At which strain along [010] under uniaxial stress does the volume per atom of BaBiO3 (C2/m) come to 16.588 Å³, within 0.008 Å³? We settle this by calculations with r2SCAN in the unnamed code. Calculations are available only at the following settings: -1, -0.5, 0, +0.5 and +1 %.

Starting at 0 %, the result is 16.570 Å³. The value so far is too low. Since stretching a crystal usually gives it more volume, the next setting to try is +1 %, which gives 16.647 Å³. The target lies between the results at 0 % and +1 %, so we try +0.5 %, which lies between them. It gives 16.608 Å³. Neither 0 % nor +0.5 % gives a result within the tolerance, although the target of 16.588 Å³ lies between their results. Since they are neighbouring settings, there is nothing left to try. We report 0 % as the closest, with 16.570 Å³, and note that a straight line between the two results reaches the target near +0.24 %.

To summarise the procedure, the runs are set out below in the order in which they were carried out.

```
strain (%)  volume per atom (Å³)
0                         16.570
1                         16.647
0.5                       16.608
```